Search for a target longitudinal speed of sound among crystals of space group Pm

Calculations with PET-OMat-S in UPET were used to find which of 11 crystals of space group Pm has a longitudinal speed of sound of 4.8 km/s, within 0.2 km/s. We calculated one candidate at a time.

For all candidates, the mean atomic mass is known in advance, as listed below.

\begin{tabular}{lr}
\hline
candidate & mean atomic mass (u) \\
\hline
Pb8Te3SeS4 & 140.5 \\
Nb2CoCu & 77.1 \\
Ni2PdRuGe4 & 76.9 \\
TaNb7C2N2 & 73.6 \\
ZnSn5Se5S & 90.5 \\
Sn6Pb2Te2Se5S & 113.0 \\
CoNi2PdB4 & 40.7 \\
Ni2PdIrSi4 & 66.0 \\
Y2Sc3In3N8 & 48.1 \\
Ti5Nb2NiSi8 & 44.3 \\
TiPdPt2Si4 & 82.1 \\
\hline
\end{tabular}

Among crystals of space group Pm, a higher mean atomic mass mostly goes with a lower longitudinal speed of sound, according to earlier results. We use this to guide the search. The first candidate was Ni2PdIrSi4, with a longitudinal speed of sound of 5.8 km/s. The last result exceeded the target. We therefore moved to a higher mean atomic mass and calculated Nb2CoCu (77.1 u), obtaining 5.5 km/s. A straight line through the last two results puts the target at a mean atomic mass of about 103.0 u. Of the remaining candidates, Sn6Pb2Te2Se5S comes nearest, at 113.0 u, and it gave 2.3 km/s. From the last two results, a linear estimate puts the target at a mean atomic mass of roughly 85.0 u. Among those left, TiPdPt2Si4 is nearest with 82.1 u. It yielded 4.9 km/s. It is therefore the crystal that was looked for. The search required four runs.